Using VASP 6.6.1 with r2SCAN, we search for the share of In replaced by Sc at which the volume per atom of AlGa4In3As8 (Pm) equals 25.062 Å³ to within 0.010 Å³. Keep in mind that runs are possible at 0, 33.3, 66.7 and 100 % and at no other settings.

The first run, at 66.7 %, gives 25.016 Å³. This is too low, and a single run does not tell us which way to go, so we make a second run at 0 %. It gives 24.842 Å³. Since the last change went in the wrong direction, we turn to 100 %, on the opposite side. The result is 25.063 Å³. Since this falls within the tolerance, the search ends after three runs. By interpolation between the runs, the exact value 25.062 Å³ corresponds to about 99.3 %.